Goal: find the biaxial strain in the (001) plane at which the density of Nb2AsP (Imm2) is 7.033 g/cm³, give or take 0.010 g/cm³. The calculations are done with PBE in the unnamed code. Runs can only be done at the following settings: -1, 0, +1 and +2 %.

The first result, at -1 %, is 7.259 g/cm³. So far the result is too high. The physics helps here: stretching a crystal usually lowers its density. Following that, we go to +1 %, which gives 7.110 g/cm³. The last two runs, joined by a straight line, point to about +2.0 %. So we take +2 %, the closest available setting, which gives 7.031 g/cm³. With that, the result is inside the tolerance and no further runs are needed.

Below is the complete run log for this search, in the order the runs were made.

| strain (%) | density (g/cm³) |
|---|---|
| -1 | 7.259 |
| 1 | 7.110 |
| 2 | 7.031 |